This search covers 10 crystals that contain tantalum. The goal is a formation energy of 0.75 eV/atom, within 0.10 eV/atom. Each candidate is calculated in turn with LDA in GPAW 26.7.0.

Previously calculated values of the volume per atom are shown below. Each row is one candidate.

```
candidate              volume per atom (Å³)
Ta2PC (P6_3/mmc)                      13.00
TaMnAlIr (F-43m)                      13.57
ScTaSn2O6 (Fm-3m)                     12.76
TaNbN2 (P2/m)                         10.24
TaSe2 (R-3m)                          20.85
TaSiGe2 (P-4m2)                       22.55
TaCoSi (half-Heusler)                 14.14
TaRuW2 (F-43m)                        15.23
TaNbC2 (P4/mmm)                       10.73
LaYTaNbO8 (C2)                        12.38
```

For crystals that contain tantalum, earlier data link volume per atom and formation energy. A larger volume per atom mostly comes with a higher formation energy. The search follows this link. The first crystal tried is TaCoSi, with a formation energy of -0.74 eV/atom. The value is too low. The next crystal, TaSe2, has a larger volume per atom of 20.85 Å³. The result is -0.82 eV/atom. This goes against the rule of thumb. TaSe2 moved the result away from the target. Factors other than the volume per atom play a part. Because the last result is too low, TaSiGe2 was taken next, as its volume per atom of 22.55 Å³ is larger, and the calculation gives 0.71 eV/atom. This crystal is the one that was searched for.